# Which of the crystals that contain titanium has the wanted mean nearest-neighbour distance?

Using RPBE in SIESTA 5.4.2, we calculate the mean nearest-neighbour distance of 9 crystals that contain titanium one at a time until one reaches 1.938 Å, within 0.030 Å. Below we list the mean atomic mass of the candidates, known beforehand.

```json
[
  {"candidate": "Ti2CS", "structure": "P6_3/mmc", "mean atomic mass (u)": 35},
  {"candidate": "TiAl3", "structure": "I4/mmm", "mean atomic mass (u)": 32},
  {"candidate": "Mg2ZrTiO6", "structure": "Amm2", "mean atomic mass (u)": 28},
  {"candidate": "BaSrHfTiO6", "structure": "F-43m", "mean atomic mass (u)": 55},
  {"candidate": "TiAl2W", "structure": "I4/mmm", "mean atomic mass (u)": 71},
  {"candidate": "TiCuIrW", "structure": "P4mm", "mean atomic mass (u)": 122},
  {"candidate": "TiNbN2", "structure": "P4/mmm", "mean atomic mass (u)": 42},
  {"candidate": "Ti3GeO8", "structure": "P3", "mean atomic mass (u)": 29},
  {"candidate": "TiCrN", "structure": "P3m1", "mean atomic mass (u)": 38}
]
```

For crystals that contain titanium, earlier results link a higher mean atomic mass to a larger mean nearest-neighbour distance in most cases. We let this steer the search.

We start with BaSrHfTiO6, whose mean nearest-neighbour distance comes out at 2.195 Å. We need a lower value, so we choose TiAl3, with a lower mean atomic mass of 32 u. Its result is 2.729 Å. TiAl3 goes the wrong way. The rule of thumb fails here, and other factors besides the mean atomic mass matter. Since the value lies above the target, we move to a lower mean atomic mass and take Mg2ZrTiO6, at 28 u. It yields 1.946 Å. This is the crystal we are looking for, so the search stops here.